Among 10 crystals that contain mercury, we seek one with an effective electron mass of 0.40 mₑ, allowing a deviation of 0.01 mₑ. Each candidate is calculated separately with PBE, using SIESTA. For each candidate, the band gap is already available from earlier calculations and is collected in the table that follows.

```
candidate     structure  band gap (eV)
MgZn5Hg2Te8        P3m1           0.46
HgPb4SeS4            Cm           0.81
MgZn2HgSe2S2         P1           1.10
MgCdHg2Te4           Pm           0.30
Mg3CdHg2Te6          Pm           0.81
BaHgS2             R-3m           2.22
Mg3HgSeS3            Pm           1.49
Hg2Pb2SeS3          R3m           0.74
Cd3HgS4              Cm           0.79
Ba2HgO3            C2/c           1.32
```

Among crystals that contain mercury, earlier results indicate that a larger band gap mostly goes with a larger effective electron mass, so the search was steered by the band gap of each candidate. The search begins with MgZn5Hg2Te8, and the calculation gives 0.05 mₑ. That result is too low, so the next candidate is a crystal with a larger band gap: Mg3HgSeS3, whose band gap is 1.49 eV. It gives 0.18 mₑ. The result is too low. A crystal with a larger band gap is chosen next, namely BaHgS2, with 2.22 eV, and the calculation gives 0.39 mₑ. With this the search ended, since this crystal meets the target of 0.40 mₑ, after three runs in total.